Using SIESTA and PBE, the formation energy of 12 crystals of space group P4/mbm is calculated one candidate at a time until a value of −2.62 eV/atom within 0.10 eV/atom is found.

Values of volume per atom from earlier calculations are available for all candidates. They are given below.

| candidate | volume per atom (Å³) |
|---|---|
| RbBF4 | 12.33 |
| CsSnI3 | 49.28 |
| La2Pd2Pb | 25.88 |
| SrSnO3 | 14.06 |
| RbAlF4 | 14.30 |
| RbScF4 | 17.22 |
| CsGeI3 | 44.02 |
| LiNbO3 | 11.59 |
| Zr3Si2 | 18.83 |
| Sr2HfTiO6 | 13.12 |
| SrHfO3 | 13.98 |
| CsPbI3 | 51.10 |

The choice is guided by earlier results for crystals of space group P4/mbm, in which a larger volume per atom mostly came with a higher formation energy.

For La2Pd2Pb, the first candidate, a formation energy of −0.84 eV/atom is obtained.

As the last value lies above the target, LiNbO3, with a smaller volume per atom of 11.59 Å³, follows. It yields −2.54 eV/atom.

This crystal is therefore the one sought, and the search ends after two runs.